At which biaxial strain in the (001) plane does Al2Ru (Fddd) reach a mean nearest-neighbour distance of 2.5694 Å, within 0.0009 Å? PET-OMAD-S calculations in UPET answer this. The calculations can be run at -2, -1, 0, +1 and +2 % and at no other setting.

At 0 %: 2.5652 Å.

The value falls short of the target. A second run at -1 %, to find the direction, gives 2.5697 Å. The target of 2.5694 Å is met within the tolerance, and the search stops here.